## Determination of the share of S replaced by Se yielding a specified volume per atom for K2S3 (Cmc2_1)

Calculations with r2SCAN+D3(BJ) in the unnamed code were used to find the share of S replaced by Se at which K2S3 (Cmc2_1) attains a volume per atom of 28.40 Å³, within 0.20 Å³. Results can be obtained at 0, 33.3, 50, 83.3 and 100 %, and at no other settings.

The search was begun at 33.3 %, where 26.99 Å³ was obtained. As the value was too low and the direction of change was not yet known, a second run was made at 50 %. It gave 28.48 Å³. This result is within the tolerance, so the search was concluded.